The aim is to find, among 12 crystals that contain gallium, one whose band gap is 1.86 eV within 0.10 eV. Candidates are done one at a time, with r2SCAN in VASP. The geometries come from an earlier relaxation with PBEsol. For all candidates the mean atomic mass is known in advance.

\begin{tabular}{lrr}
\hline
candidate & structure & mean atomic mass (u) \\
\hline
GaIn3As2N2 & P3m1 & 74 \\
Cr2GaCuSe6 & R3 & 71 \\
AlGa3P4 & R3m & 45 \\
GaAgTe2 & R-3m & 108 \\
GaInP2 & P-4m2 & 62 \\
Al2Ga2SbAs3 & Amm2 & 67 \\
NbGaO4 & C2/m & 38 \\
Ga2In4As5P & P3m1 & 84 \\
AlGaCu2O4 & Pc & 36 \\
ScTaGa2As2 & F222 & 86 \\
Al2GaN3 & P3m1 & 28 \\
GaBiN2 & R-3m & 77 \\
\hline
\end{tabular}

The candidates are crystals that contain gallium. In earlier results for such crystals, a higher mean atomic mass mostly went with a smaller band gap. This rule guides the search.

1. The first candidate is GaInP2. Its band gap comes out at 1.42 eV.
2. The value is too low. So the next pick is AlGa3P4, whose mean atomic mass is lower, at 45 u. It gives 1.86 eV.

This crystal meets the target of 1.86 eV. The search stops here.